Target minimum direct gap within a set of crystals of space group Pm-3m

Which of 8 crystals of space group Pm-3m has a minimum direct gap of 1.007 eV, within 0.090 eV? To answer this, candidates are calculated one after another using PBEsol in Quantum ESPRESSO 7.5. Structural relaxation was carried out separately, with PBE, before the present calculations were run. The mean atomic mass is already known for every candidate and is listed below.

| candidate | mean atomic mass (u) |
|---|---|
| Mg3ZnO4 | 25.3 |
| AlIn3N4 | 53.4 |
| Sr7CaZr8O24 | 44.2 |
| CaZr8Pb7O24 | 65.1 |
| Ba7CaZr8O24 | 52.9 |
| Ag3SI | 96.5 |
| Pb4Se3S | 137.2 |
| Mg4Se3S | 45.8 |

Previous results show a tendency, within crystals of space group Pm-3m, for a higher mean atomic mass to go with a smaller minimum direct gap. This informs the order in which candidates are examined.

The first candidate is Mg4Se3S, whose minimum direct gap comes out at 1.842 eV.

With the value above the target, a candidate with a higher mean atomic mass is needed, and CaZr8Pb7O24 (65.1 u) gives 2.427 eV.

With CaZr8Pb7O24 the value drifted away from the target instead of approaching it. This indicates that the mean atomic mass is not the whole story, and the search continues. Since the result is above the target, Ag3SI is chosen next for its higher mean atomic mass of 96.5 u. Its result is 1.000 eV.

With this the search is complete after three runs: this is the crystal required.